What share of P replaced by Te puts the lattice parameter a of RuPSe (P2_1/c) at 6.0608 Å? Within 0.0070 Å is good enough. We try settings one by one with r2SCAN+D3(BJ)-ATM in the unnamed plane-wave code. We can't pick any setting we like. We can run at 0, 8.33, 12.5 and 25 %, and only there.

At 0 %, the result is 5.9166 Å. That's our starting point.

The first run used the extreme setting. Its value came out too low. That leaves one direction. We try 8.33 % and get 5.9614 Å.

Draw a straight line through the last two runs. It hits the target at about 26.8 %. The nearest setting we can use is 25 %. There we get 6.0621 Å.

That is within the tolerance. We stop here.